This search runs through 10 crystals that contain phosphorus, one calculation at a time, until one has an effective hole mass of 0.239 mₑ, within 0.006 mₑ. All calculations use PBE+D3(BJ) in GPAW. Before these calculations, each structure was relaxed with another method, PBEsol. The starting point is the minimum direct gap of each candidate, which earlier calculations have already supplied:

\begin{tabular}{lrr}
\hline
candidate & structure & minimum direct gap (eV) \\
\hline
Al3AsP2 & Imm2 & 1.6 \\
Al4AsP3 & Cm & 1.7 \\
Ga2InP3 & I-4m2 & 1.3 \\
Ga4In2AsP5 & Cm & 0.6 \\
In3AsP2 & Imm2 & 0.3 \\
Ga5As2P3 & Cm & 1.3 \\
Al2In2SbP3 & Cmm2 & 0.4 \\
Ga3AsP2 & Imm2 & 1.4 \\
Ga3AsP2 & P3m1 & 1.3 \\
AlGaInP3 & Imm2 & 1.5 \\
\hline
\end{tabular}

Earlier results for crystals that contain phosphorus show that those with a larger minimum direct gap mostly have a larger effective hole mass as well. This trend guides the choice among the candidates.

1. Starting with In3AsP2, we find an effective hole mass of 0.072 mₑ.
2. The result is below the target. Turning to a crystal with a larger minimum direct gap, we pick Ga5As2P3 (1.3 eV) and get 0.169 mₑ.
3. This is too low, so the next candidate should have a larger minimum direct gap: Al4AsP3, with 1.7 eV. It gives 0.323 mₑ.
4. Following a straight line through the latest pair of results gives a minimum direct gap of about 1.5 eV. At 1.5 eV, AlGaInP3 is the closest candidate left, and it gives 0.243 mₑ.

This is close enough to the target of 0.239 mₑ, so this crystal is the one the search was looking for, found after four runs.